Out of 8 crystals of space group R-3, I want one whose minimum optical phonon frequency comes to 39.58 cm⁻¹ within 0.80 cm⁻¹. The calculations use PBE+D3(BJ) in VASP 6.6.1, and I do them for one candidate at a time.

I collected the mean nearest-neighbour distance of the candidates from earlier calculations in the following table.

<table>
<tr><th>candidate</th><th>mean nearest-neighbour distance (Å)</th></tr>
<tr><td>SbBr3</td><td>2.76</td></tr>
<tr><td>SbI3</td><td>3.02</td></tr>
<tr><td>ZrHf2S6</td><td>2.54</td></tr>
<tr><td>SbCl3</td><td>2.46</td></tr>
<tr><td>BiI3</td><td>3.09</td></tr>
<tr><td>PI3</td><td>2.54</td></tr>
<tr><td>AlBiO3</td><td>1.95</td></tr>
<tr><td>AsI3</td><td>2.83</td></tr>
</table>

Earlier results for crystals of space group R-3 show that those with a larger mean nearest-neighbour distance mostly have a lower minimum optical phonon frequency. This relation guides the choice among the candidates.

1. First run: SbCl3, giving 46.66 cm⁻¹.
2. That is too high, so the next candidate should have a larger mean nearest-neighbour distance. I chose PI3, whose mean nearest-neighbour distance is 2.54 Å. It gives 39.52 cm⁻¹.

That is within tolerance of the target, so this is the crystal the search was for.